The lattice parameter c of HfTiO4 (I-4m2) is to reach 9.33 Å within 0.03 Å. The pressure needed is found by calculations with LDA in VASP. The available settings are limited to 0, 5, 10 and 20 GPa.

Run 1 at 0 GPa: 9.95 Å. The result is too high, and pressure usually shortens the lattice parameters. The search therefore continues with 10 GPa, giving 9.65 Å. By a straight line through the last two runs, the target lies at about 20.7 GPa. Run at 20 GPa, the nearest available: 9.34 Å. The search is complete after three runs, as this result lies within tolerance.